At which pressure does the lattice parameter b of BaSrZr2O6 (Imm2) reach 8.1598 Å, within 0.0100 Å? We answer this with a series of r2SCAN calculations in VASP. Because the runs could be performed only at 0, 4, 8 and 16 GPa, the search for the wanted value is restricted to these settings.

The search opens with a run at 16 GPa, which gives 8.0356 Å. The value so far was too low. Because pressure usually shortens the lattice parameters, the next run used 8 GPa, which gave 8.1530 Å. That is close enough to the target of 8.1598 Å, and the search is complete after two runs.